Task: find which of 9 crystals that contain bismuth has a shear modulus of 16.11 GPa, within 1.00 GPa. The shear modulus is calculated for one candidate at a time, with MACE-MPA-0+D3(BJ) in MACE 0.3.16. The table lists the formation energy for each candidate, from earlier calculations.

| candidate | structure | formation energy (eV/atom) |
|---|---|---|
| SiBiTe3 | P-31m | −0.18 |
| Sr2TaBiO6 | C2/m | −2.78 |
| ZrPbBi2O6 | R3 | −1.98 |
| GeSnBi4Te8 | Cm | −0.23 |
| Bi4PClO4 | C2/m | −1.10 |
| CdBiClO2 | P2_1/m | −1.42 |
| Bi4TeSe4O | Cm | −0.51 |
| Sr2TaBiO6 | P2_1/c | −2.69 |
| ScBiSb2Te6 | Pm | −0.42 |

For crystals that contain bismuth, earlier results show a trend: those with a higher formation energy mostly have a lower shear modulus. The search uses this.

Sr2TaBiO6 (C2/m) is calculated first and gives 46.39 GPa.

The result is above target. We move to a higher formation energy and pick ScBiSb2Te6 (−0.42 eV/atom). Result: 18.40 GPa.

The last two results, on a straight line, point to a formation energy of about −0.23 eV/atom. GeSnBi4Te8 (−0.23 eV/atom) is nearest and gives 16.52 GPa.

That matches the target of 16.11 GPa. This is the crystal sought.